# Picking from crystals of space group P-6m2 by volume per atom

The question now is which of 13 crystals of space group P-6m2 has a volume per atom of 22.8 Å³, to within 0.8 Å³. I calculate the volume per atom with PBE in VASP, one candidate at a time.

Each candidate comes with a known mean atomic mass, given in this table.

```
candidate  mean atomic mass (u)
Si3Sn                      50.7
Zr5AlN6                    47.3
B3N                        11.6
LiYP                       42.3
PtSi4Ge                    63.3
VSbS                       68.3
Sc2BeTe4                   87.0
RbGeBr2                    79.5
Al4B3P                     21.4
Ca2PbB                     74.5
Sc                         45.0
Sn2TeO3                    68.8
As5S                       67.8
```

For crystals of space group P-6m2, I know from earlier results that the volume per atom mostly rises with the mean atomic mass. Where I need a larger volume per atom, I pick a candidate whose mean atomic mass is higher.

For Al4B3P, the first candidate, I find 12.2 Å³. Too low, then. I move to Si3Sn, whose mean atomic mass is higher at 50.7 u, and get 19.7 Å³. A linear estimate from the last two runs gives a mean atomic mass of about 62.8 u. The closest candidate still available is PtSi4Ge, at 63.3 u, and it comes out at 16.7 Å³. This goes against the rule of thumb: PtSi4Ge takes me further from the target. So the mean atomic mass is not the whole story, and I keep going. Since the value lies below the target, I choose a crystal with a higher mean atomic mass. This is RbGeBr2 (79.5 u), which gives 32.4 Å³. A straight line through the last two results puts the target at a mean atomic mass of about 69.6 u. Of the crystals left, Sn2TeO3 comes nearest, at 68.8 u, and it gives 22.5 Å³. That is within the tolerance, so this is the crystal I was looking for.